I looked for one of 12 crystals that contain magnesium with a band gap of 1.62 eV within 0.10 eV, calculating the candidates one by one with LDA in GPAW. From earlier calculations, the formation energy of each candidate is as follows:

```
candidate,structure,formation energy (eV/atom)
MgHgSe2,P-4m2,-0.72
MgZrO3,Amm2,-3.11
MgSiO3,C2/c,-3.11
MgSnPbS3,P3m1,-0.86
Mg2ZnO3,P-3m1,-2.57
Mg4NiAg3Sb4,P-43m,-0.33
MgAg2,Immm,-0.20
MgZnGaAgS4,I-4,-0.90
MgZnCu,Imma,-0.22
Mg2Cd2SeS3,Pmm2,-1.05
MgHgSe2,R3m,-0.72
Mg3SiTe,Pmmm,-0.17
```

I chose candidates with one trend in mind: in earlier results for crystals that contain magnesium, those with a higher formation energy tend to have a smaller band gap.

The first candidate was Mg4NiAg3Sb4, with a band gap of 0.00 eV.

That is too low, so the next candidate had a lower formation energy: Mg2Cd2SeS3, at -1.05 eV/atom. It gave 1.56 eV.

This crystal fits the target, so no further candidates needed checking.